**Finding the strain along [100] under uniaxial stress that gives NiSi (Pmmn) a chosen Fermi velocity**

At what strain along [100] under uniaxial stress does the Fermi velocity of NiSi (Pmmn) come to 5.795 ×10⁵ m/s, within 0.006 ×10⁵ m/s? I answered this with PBEsol calculations in VASP. Because the available runs cover just -2.25, -1.5, -0.75 and 0 %, the question can only be answered to the resolution of these settings.

The first run, at -1.5 %, gives 5.867 ×10⁵ m/s. The value is above the target, but with only one result the direction is unclear, so I tried -0.75 % next, which gives 5.900 ×10⁵ m/s.

The last step went the wrong way, so the next run was on the other side, at -2.25 %. It gives 5.795 ×10⁵ m/s. As this falls within the tolerance, no further runs were needed.